# Finding the biaxial strain in the (001) plane that gives Ga2O3 (C2/m) a chosen density

We want the biaxial strain in the (001) plane that brings the density of Ga2O3 (C2/m) to 5.69 g/cm³, to within 0.02 g/cm³. Calculations with PBE in VASP are used to find it. The available settings are -2, -1, 0, +1 and +2 %. Calculations at any other setting cannot be requested.

We start at 0 % and obtain 5.66 g/cm³.

So far the result is too low, and stretching a crystal usually lowers its density. The search therefore moves to -1 %, on the side that corrects this, and obtains 5.74 g/cm³.

No available setting meets the tolerance. The neighbouring settings -1 % and 0 % bracket the target of 5.69 g/cm³, yet both miss it. Of these, 0 % comes closest with 5.66 g/cm³. Interpolating linearly between their results puts the target at about -0.4 %.